The question here is at which pressure the density of InPd (CsCl type) reaches 10.01 g/cm³, within 0.04 g/cm³. We answer it with PBE calculations in the unnamed code. The set of settings that can be run is fixed to -2, -1, 0, 0.3, 0.7, 1.5, 3, 5, 7.5 and 10 GPa.

Our first setting is 0.7 GPa, which gives 10.24 g/cm³. The result so far is too high. Since pressure raises the density, the next run moves to -1 GPa, which gives 10.08 g/cm³.

The last two results, joined by a straight line, point to about -1.74 GPa. Running at the nearest available setting, -2 GPa, gives 9.98 g/cm³. This is within the tolerance of the target, so the search stops here.